# A hunt through indium-doped crystals for a given change in volume per atom

Among 12 indium-doped crystals, we search for one with a change in volume per atom of 0.856 %, within 0.200 %, calculating each candidate in turn with PBEsol in VASP 6.6.1. The following table collects the distance to the site's neighbours of each candidate, as known from earlier calculations.

| candidate | crystal structure | defect | mean distance to neighbours (Å) |
|---|---|---|---|
| AlFe3 | Fm-3m | In-doped, cell of 32 atoms | 2.542 |
| ZnCu2O4 | I4_1/amd | In-doped, cell of 28 atoms | 2.070 |
| MgCdO2 | P-4m2 | In-doped, cell of 32 atoms | 2.093 |
| ScTaSi2O8 | I-4m2 | In-doped, cell of 36 atoms | 1.947 |
| Cd3Hg2Te3Se2 | R3m | In-doped, cell of 30 atoms | 2.806 |
| CdCu2SnSe4 | I-42m | In-doped, cell of 32 atoms | 2.597 |
| Mg3B2O6 | Pnnm | In-doped, cell of 44 atoms | 2.321 |
| MgZnO2 | P4/mmm | In-doped, cell of 32 atoms | 2.202 |
| Al7CuRu8 | I4/mmm | In-doped, cell of 32 atoms | 2.649 |
| Zr3TiSi4 | Pm | In-doped, cell of 32 atoms | 2.784 |
| Cu2AgSn | P-6m2 | In-doped, cell of 32 atoms | 2.675 |
| Nb2SnC | P6_3/mmc | In-doped, cell of 32 atoms | 3.099 |

For indium-doped crystals, earlier results link the two properties in opposite directions: where the distance to the site's neighbours is larger, the change in volume per atom is mostly smaller. That pattern steers the search. In-doped Nb2SnC goes first, with a change in volume per atom of −0.132 %. Too low. We turn to In-doped Cd3Hg2Te3Se2, whose distance to the site's neighbours is smaller at 2.806 Å, and obtain 0.847 %. The result meets the target of 0.856 %, so this crystal is the answer.